## Choosing the strain along [1-100] under uniaxial stress for a desired volume per atom in AlP (wurtzite)

The volume per atom of AlP (wurtzite) depends on the strain along [1-100] under uniaxial stress, and the task is to find the setting at which it equals 20.352 Å³ within 0.020 Å³. All calculations use PBEsol in the unnamed code. It should be kept in mind that the runs are restricted to the settings -2, -1, 0, +1 and +2 %.

As a starting point, a run at 0 % yields 20.462 Å³.

Stretching a crystal usually gives it more volume, as is known from physics. With the current value too high, this fixes the side on which the next setting lies, and -1 % was therefore run. Its result was 20.365 Å³. With this result the target of 20.352 Å³ is met within the tolerance, and the search ends.